# Setting the uniaxial stress of YScAlInN4 (Cm) by adjusting the strain along [001] under uniaxial stress

At what strain along [001] under uniaxial stress does YScAlInN4 (Cm) reach a uniaxial stress of −3.1 GPa, to within 0.4 GPa? Calculations with PET-MAD-S 1.6 in UPET answer this. The set of possible runs is fixed: -2.4, -1.2, +1.2 and +2.4 %.

Starting at +1.2 %, the result is 1.9 GPa. The current value is too high. It is known that more stretching needs more tensile stress, so −1.2 % is the sensible next step. The run at −1.2 % gives −1.8 GPa. The linear estimate based on the last two results is about −2.0 %, so the next run is at −2.4 %, the nearest available setting. It gives −3.4 GPa. That is close enough to the target of −3.1 GPa, and the search stops after three runs.

The runs mentioned on this page are tabulated below in the sequence they were done.

```
strain (%)  uniaxial stress (GPa)
1.2                           1.9
−1.2                         −1.8
−2.4                         −3.4
```